**Searching among crystals of space group Cm for a wanted maximum zone-centre phonon frequency without LO shift**

We search among 12 crystals of space group Cm for one whose maximum zone-centre phonon frequency without LO shift equals 343 cm⁻¹ to within 20 cm⁻¹. Each candidate is calculated in turn, using MACE-MPA-0 in MACE.

Earlier calculations give the bulk modulus of each candidate, and these values are listed in the table below.

| candidate | bulk modulus (GPa) |
|---|---|
| AlGa2As3 | 70.95 |
| Zr2Ti2SeS7 | 44.19 |
| K3TaNb2O9 | 102.73 |
| ZrSn3Se2S6 | 32.18 |
| Al5As4P | 86.87 |
| In5Sb2As2P | 47.39 |
| Al5InAs5P | 78.36 |
| Ge4SN4O | 74.16 |
| AlIn2As2P | 66.43 |
| HfTi2O5 | 105.30 |
| CdCu2SiSeS3 | 65.04 |
| Lu2TiNbO7 | 98.01 |

In earlier results for crystals of space group Cm, a higher bulk modulus has mostly been accompanied by a higher maximum zone-centre phonon frequency without LO shift. We use this trend to decide which of the candidates to examine.

The first candidate is K3TaNb2O9, and its maximum zone-centre phonon frequency without LO shift comes out as 813 cm⁻¹.

That result is too high, so a crystal with a lower bulk modulus comes next: Zr2Ti2SeS7, whose bulk modulus is 44.19 GPa. It gives 332 cm⁻¹.

This is within the tolerance around the target of 343 cm⁻¹, so the crystal sought has been found.